This search finds the biaxial strain in the (001) plane that gives MgZnTe2 (P-4m2) a band gap of 1.258 eV, within 0.010 eV. Each run is a PBE calculation in GPAW 26.7.0. Only the settings 0, +1, +2 and +3 % can be computed.

At 0 %, the first run yields 1.508 eV. An extreme setting was tried first and returned a value above the target. The search continues on the one side left, with +2 %, which gives 1.354 eV.

Drawing a straight line through the last two points puts the target near +3.2 %. At +3 %, the nearest available setting, the value is 1.265 eV. The target is reached at +3 % with 1.265 eV, after three runs in total.

The runs, in the order performed, are as follows.

```json
[
  {"strain (%)": 0, "band gap (eV)": 1.508},
  {"strain (%)": 2, "band gap (eV)": 1.354},
  {"strain (%)": 3, "band gap (eV)": 1.265}
]
```